Searching crystals of space group Pmm2 that contain phosphorus for a wanted bulk modulus

The task is to find a crystal with a bulk modulus of 68 GPa among 9 crystals of space group Pmm2 that contain phosphorus. A result within 1 GPa counts. We run PBE in VASP 6.6.1, one candidate at a time. The table below lists the mean nearest-neighbour distance for each candidate. These values come from earlier calculations.

```
candidate     mean nearest-neighbour distance (Å)
Al3InSb2P2                                  2.518
In4Sb3P                                     2.734
Al3InAs3P                                   2.454
Al2In2SbAsP2                                2.514
Al3InSbAs2P                                 2.479
Al3BAs2P2                                   2.306
Sr2Li2AsP                                   2.752
Al2In2AsP3                                  2.454
Al5GaAs5P                                   2.450
```

For crystals of space group Pmm2 that contain phosphorus, past results show a trend. When the mean nearest-neighbour distance is larger, the bulk modulus is mostly lower. We let this guide the search. We start with Al3InSb2P2. The result is 58 GPa. Since the value is too low, a crystal with a smaller mean nearest-neighbour distance is chosen next. This is Al3InAs3P, with 2.454 Å, and it gives 66 GPa. Draw a straight line through the last two results. It puts the target at a mean nearest-neighbour distance of about 2.438 Å. Of the candidates left, Al5GaAs5P comes nearest, at 2.450 Å. It gives 69 GPa. That does it. Al5GaAs5P gives 69 GPa and meets the target of 68 GPa, after three runs.